Worked example: a target bulk modulus among crystals of space group Amm2

Which of these 11 crystals of space group Amm2 reaches a bulk modulus of 189.39 GPa, within 5.00 GPa? Candidates are calculated singly with MACE-MPA-0 in MACE 0.3.16. Below, volume per atom for each candidate, taken from earlier calculations.

\begin{tabular}{lr}
\hline
candidate & volume per atom (Å³) \\
\hline
Li4Co3MoP4 & 14.1 \\
Ti5NiPb2B & 16.7 \\
Mn3Al2Re & 12.6 \\
AlGa3Sb2As2 & 26.6 \\
Ni5CuBi2 & 14.6 \\
Zr2AlIn2CdNi4 & 16.9 \\
Co9Cu & 11.0 \\
MgZrHfO5 & 13.8 \\
MnFeNi5Pd & 12.0 \\
NiPd5Si3 & 14.0 \\
Fe3CoNiPt & 12.4 \\
\hline
\end{tabular}

Use the trend found earlier for crystals of space group Amm2: a larger volume per atom mostly means a lower bulk modulus.

1. The search begins with Mn3Al2Re, giving 170.30 GPa.
2. The result is below the target, so we move to a smaller volume per atom and take Co9Cu, at 11.0 Å³. Result: 185.98 GPa.

Its value matches 189.39 GPa within the tolerance, so this is the crystal looked for.